# Screening films with (100) faces for a specified electron affinity

Out of 12 films with (100) faces, the search looks for one with an electron affinity of 4.89 eV ± 0.07 eV. Each candidate is calculated in turn with PBE in VASP 6.6.1. Each candidate's band gap has already been calculated. The values are given in the table below.

| candidate | crystal structure | film | band gap (eV) |
|---|---|---|---|
| Si2C(100) | Imm2 | 6.4 Å | 0.327 |
| Al3Ga2As2P3(100) | Imm2 | 4.0 Å | 2.038 |
| GaIn2P3(100) | I-4m2 | 8.2 Å | 1.240 |
| NaZnSb(100) | P4/nmm | 4.5 Å | 0.354 |
| GaAlAs2(100) | P-4m2 | 14.3 Å | 0.843 |
| Na2BiSbO4(100) | C2 | 5.9 Å | 2.093 |
| MgCd4TeS4(100) | I-4m2 | 8.6 Å | 1.141 |
| Si3Ge2C(100) | Imm2 | 3.6 Å | 0.818 |
| MgPbO2(100) | P4/nmm | 8.0 Å | 0.417 |
| CsAuBr3(100) | I4/mmm | 4.0 Å | 0.412 |
| AlIn2SbAs2(100) | Imm2 | 6.5 Å | 0.329 |
| Al2Ga3P5(100) | I-4m2 | 5.8 Å | 0.508 |

Among films with (100) faces, a larger band gap has mostly gone with a smaller electron affinity in earlier results, and the search uses this as a guide.

1. The first calculation, for GaIn2P3(100), yields 3.96 eV.
2. This result is too low. A crystal with a smaller band gap is therefore next. This is Si2C(100), with a band gap of 0.327 eV. It gives 4.85 eV.

This crystal is the one that was sought, and the search ends here.